Among 10 crystals of space group Cm, I searched for one whose maximum zone-centre phonon frequency without LO shift is 244 cm⁻¹ to within 20 cm⁻¹. Each candidate was calculated separately with MACE-MPA-0 in MACE.

Earlier calculations provide the mean nearest-neighbour distance for all candidates. I list them here.

```
candidate   mean nearest-neighbour distance (Å)
InAgHg2Se4                                 2.65
ZnHgSe2                                    2.55
ZrSnPb2O6                                  2.12
ZnSnO3                                     1.99
TaNbSe5                                    2.42
ZnSiO3                                     1.75
Ti2TaN3                                    2.15
V4GeSn3                                    2.57
Ni3Sn2Sb2                                  2.62
NbSn3Se2S6                                 2.56
```

Earlier results for crystals of space group Cm show that those with a larger mean nearest-neighbour distance mostly have a lower maximum zone-centre phonon frequency without LO shift. I use this to guide the choice. My first calculation was for Ti2TaN3. It gave 552 cm⁻¹. To bring the value down, I picked ZnHgSe2, with a larger mean nearest-neighbour distance (2.55 Å), and got 192 cm⁻¹. To bring the value up, I picked TaNbSe5, with a smaller mean nearest-neighbour distance (2.42 Å), and got 258 cm⁻¹. This is the crystal the search was meant to find, and no further candidates need checking.